# Search over biaxial strain in the (001) plane for a target strain normal to the plane in Fe3Pt (Cu3Au type)

The task was to find the biaxial strain in the (001) plane at which the strain normal to the plane of Fe3Pt (Cu3Au type) reached 1.890 %, within 0.400 %. This was determined with PBEsol calculations in GPAW. Runs were possible only at -2.4, -1.2, +1.2 and +2.4 %.

The search started at +1.2 %, which gave -1.877 %. Because a crystal that is stretched in a plane usually gets thinner across it, and because the value so far was too low, the search continued with -2.4 %. This run gave 3.794 %.

A straight-line estimate through the last two results gave roughly -1.2 %. Rounded to the nearest available setting, -1.2 %, this yielded 1.935 %. That value lay within the tolerance, and the search was closed.